The search concerns 10 crystals that contain indium, of which one with a Young's modulus of 64.6 GPa (within 2.0 GPa) is wanted. Each Young's modulus is calculated separately with PET-MAD-S 1.6 in UPET 0.3.1.

For each candidate, the volume per atom from earlier calculations is shown in the table.

| candidate | structure | volume per atom (Å³) |
|---|---|---|
| LuGaIn2 | P4/mmm | 21.73 |
| In3SbAsN | P3m1 | 25.52 |
| Al2InAsP2 | Cm | 22.91 |
| AlInBiP | Pmm2 | 28.50 |
| Zr3InN4 | Pm-3m | 12.33 |
| In2TeS | Pmn2_1 | 29.31 |
| In6Sb2As2PN | Cm | 27.21 |
| GaIn2Cu3Se3S3 | P31m | 22.14 |
| GaIn4Bi5 | R3m | 37.12 |
| AlGa2InBiSbAs2 | Pm | 27.91 |

Among crystals that contain indium, a lower Young's modulus is mostly seen where the volume per atom is larger, according to earlier results. This guides the selection. As the first candidate, GaIn4Bi5 is calculated, and its Young's modulus comes out as 45.6 GPa. The value lies below the target. The next candidate, AlInBiP, has a smaller volume per atom (28.50 Å³) and yields 65.4 GPa. This crystal matches the target of 64.6 GPa, and the search is stopped.